At what pressure does the lattice parameter c of Si2Sn3Pb3 (Pmm2) reach 13.13 Å, within 0.01 Å? Calculations with PBEsol in VASP were used to find out. Bear in mind that we can only look at 0, 0.5, 1 and 2 GPa, since those are the settings for which runs can be done here.

At 0 GPa, the starting point, the result is 13.24 Å.

The value so far is too high. Since pressure usually shortens the lattice parameters, the next setting to try is 0.5 GPa, which gives 13.18 Å.

From the last two runs, a linear estimate places the target at about 0.92 GPa. At 1 GPa, the closest available setting, the result is 13.13 Å.

That is close enough to the target of 13.13 Å, and the search ends.